Finding the biaxial strain in the (0001) plane that gives In2SbP (R3m) the wanted volume per atom

This search concerns In2SbP (R3m). We want the biaxial strain in the (0001) plane at which its volume per atom is 30.9 Å³, within 0.1 Å³. All runs use PBE in VASP 6.6.1. Only the settings -2, -1, 0, +1 and +2 % can be used for the runs.

The search starts at 0 %, with a result of 31.3 Å³.

So far the result is too high. We use a known fact here: stretching a crystal usually gives it more volume. This points to -1 %, which gives 30.9 Å³.

The result is within the tolerance. The search is done.